We search 13 crystals of space group P3m1 for one with a mean nearest-neighbour distance of 1.951 Å, within 0.020 Å. One candidate at a time is calculated with PET-OMAD-S+D3(BJ) in UPET 0.3.1.

For every candidate, the mean atomic mass is already known. It is listed in the table below.

| candidate | mean atomic mass (u) |
|---|---|
| AlGaIn4N6 | 53 |
| AlIn2N3 | 50 |
| AlIn2P3 | 58 |
| Al4Te2SeS | 59 |
| ScGa5N6 | 40 |
| Na2Al2Se3S | 46 |
| AlGa2N3 | 35 |
| W2Mo2Se5S3 | 88 |
| Al2SbAs | 63 |
| Al2Sb4As3P3 | 72 |
| W4Se3S5 | 94 |
| AlIn2Sb3 | 104 |
| AlIn2As3 | 80 |

Earlier results for crystals of space group P3m1 show that those with a higher mean atomic mass mostly have a larger mean nearest-neighbour distance. This rule guides the choice of the next candidate. The first candidate is Al2SbAs. Its mean nearest-neighbour distance comes out as 2.505 Å. The result is above the target. The next choice is a crystal with a lower mean atomic mass: ScGa5N6, at 40 u. It gives 1.948 Å. This crystal meets the target of 1.951 Å within the tolerance. The search ends here, after two runs.